# Which biaxial strain in the (100) plane gives Ge2TeS (Cm) the wanted mean nearest-neighbour distance

Goal: find the biaxial strain in the (100) plane at which the mean nearest-neighbour distance of Ge2TeS (Cm) reaches 2.570 Å, within 0.001 Å. Calculations with LDA in Quantum ESPRESSO are used to answer this. Only -2.25, -1.5, -0.75 and 0 % are available as settings for the runs.

First run at -1.5 %: 2.562 Å.

Result too low at this point. It is known that stretching a crystal usually moves its atoms apart. Following that, -0.75 % was tried and gave 2.570 Å. That is within tolerance, so the search stops here.